# Locating a wanted electronic permittivity among crystals that contain nitrogen

Calculations with PBE+D3(BJ) in the unnamed code are used to search 9 crystals that contain nitrogen for one whose electronic permittivity comes to 4.64, allowing a deviation of 0.10, with one candidate calculated at a time.

Earlier calculations have already provided the band gap for every candidate, and these values are collected below.

```
candidate            band gap (eV)
YGaN2 (P-4m2)                 0.44
Al2GaBN4 (P-6m2)              1.80
AlB3P2N2 (Imm2)               1.02
BN (wurtzite)                 5.20
GaAlN2 (P4/mmm)               1.15
Mg2ZnSi3N6 (Cm)               1.32
GaB3P2N2 (Imm2)               1.25
HfNCl (R-3m)                  2.18
Zr2TiSnN4Cl4 (Fmm2)           1.32
```

The choice of candidates is guided by earlier results for crystals that contain nitrogen, in which the electronic permittivity is mostly lower where the band gap is larger.

The search opens with GaAlN2, for which the electronic permittivity comes to 6.50. With the value too high, the next choice is HfNCl, which has a larger band gap of 2.18 eV and gives 5.19. The result is too high, so a candidate with a larger band gap is needed, and BN, at 5.20 eV, gives 4.61. The search therefore ends with this crystal, which matches the target of 4.64 after three runs.